Determination of the thickness of a film with (11-20) faces at which VN (WC type) attains a specified mean nearest-neighbour distance

For VN (WC type), runs with PBE in VASP were used to locate the thickness of a film with (11-20) faces that gives a mean nearest-neighbour distance of 1.9589 Å ± 0.0020 Å. The search is restricted to the computed settings, namely 4.1, 5.5, 6.9 and 8.2 Å.

The first run, at 8.2 Å, gives 1.9960 Å. The search began at the end of the range of settings. That result exceeded the target, which leaves settings in only one direction. Accordingly, 5.5 Å followed, with a result of 1.9602 Å. As the result falls within the tolerance, the search is complete.